**Screening crystals that contain gallium for a target minimum optical phonon frequency**

One candidate at a time, the minimum optical phonon frequency is calculated with PET-OMat-S in UPET until one of 14 crystals that contain gallium gives 37.3 cm⁻¹ within 4.0 cm⁻¹. Known bulk modulus per candidate, taken from previous calculations:

```
candidate            bulk modulus (GPa)
CrGaFeCo (F-43m)                    125
GaB3Sb2AsP (Pm)                      92
Al2Ga2InP5 (R3m)                     74
Al3GaOs2 (C2)                       182
Ga3Mo2 (P4/m)                       150
HfTaGa4 (Pmmm)                      105
Ga3InBSb5 (R3m)                      47
Ga3In4Sb7 (R3m)                      38
Ga2In3As2P3 (R3m)                    58
Al3Ga2SbAs4 (I-4m2)                  60
Al2GaCo2Pt (Cmmm)                   173
GaInN2 (P3m1)                       137
Al4Ga4As3P5 (Cm)                     72
Ga4In2Sb3As3 (P3m1)                  47
```

Guide for the search: in crystals that contain gallium, earlier results pair a higher bulk modulus mostly with a higher minimum optical phonon frequency.

1. Run 1: Al2Ga2InP5. Result 48.2 cm⁻¹.
2. The result is too high. The next candidate is Al3Ga2SbAs4, with a lower bulk modulus of 60 GPa. It gives 55.5 cm⁻¹.
3. The value for Al3Ga2SbAs4 went the wrong way. The bulk modulus is evidently not the only factor. Since the value is above the target, Ga3In4Sb7 follows, with its lower bulk modulus of 38 GPa. It gives 19.7 cm⁻¹.
4. A higher bulk modulus should raise the result. Candidate Ga2In3As2P3 (58 GPa) gives 36.8 cm⁻¹.

The target was 37.3 cm⁻¹, and this crystal meets it. Search stopped after four runs.